This search covers 10 crystals that contain magnesium. The goal is a band gap of 3.4 eV, within 0.1 eV. Each candidate is calculated in turn with PBE in CP2K. Before these calculations, all structures had been relaxed with PBEsol.

For every candidate, the mean atomic mass is already available. The list follows.

| candidate | structure | mean atomic mass (u) |
|---|---|---|
| MgZrN2 | Ima2 | 35.9 |
| Mg2SiO4 | Pnma | 20.1 |
| MgTi4MnO8 | F-43m | 28.5 |
| MgZnAgPb | F-43m | 101.2 |
| MgGa2In2CdO8 | Pm | 45.3 |
| MgCdGe2O6 | Pmn2_1 | 37.8 |
| Mg4ZnO5 | R-3m | 24.3 |
| MgAl4CuO8 | F-43m | 23.1 |
| Mg3Pd3As4 | P-43m | 69.2 |
| Mg3ZnO4 | C2/m | 25.3 |

Among crystals that contain magnesium, a higher mean atomic mass usually goes with a smaller band gap. The search uses this to pick the next candidate. The first candidate is Mg2SiO4. Its band gap comes out as 4.8 eV. The result is above the target. The next candidate should have a higher mean atomic mass. That is MgZrN2, at 35.9 u, which gives 0.3 eV. From a straight line through the last two results, the mean atomic mass should be about 25.0 u. Mg3ZnO4, with 25.3 u, is the nearest one left. It gives 3.2 eV. A straight line through the last two results puts the target at a mean atomic mass of about 24.6 u. Of the crystals left, Mg4ZnO5 comes nearest, with 24.3 u. It gives 3.4 eV. The search is complete after four runs. This crystal meets the target.